## Finding the share of B replaced by In that gives BN (zinc blende) a target maximum zone-centre vibration frequency

We want the maximum zone-centre vibration frequency of BN (zinc blende) to come to 1146.93 cm⁻¹, give or take 30.00 cm⁻¹, and we look for the share of B replaced by In that does this. Each run is a PBEsol calculation in VASP. The available settings are 0, 25, 50 and 100 %, and no others can be used for a run.

We start at 25 % and obtain 991.73 cm⁻¹.
That is too low, and from a single run we cannot tell which way to go. A second run at 0 % gives 1150.78 cm⁻¹.
This is close enough to 1146.93 cm⁻¹, so the search is complete after two runs.
If we interpolate between the runs, the value of exactly 1146.93 cm⁻¹ falls at about 0.6 %.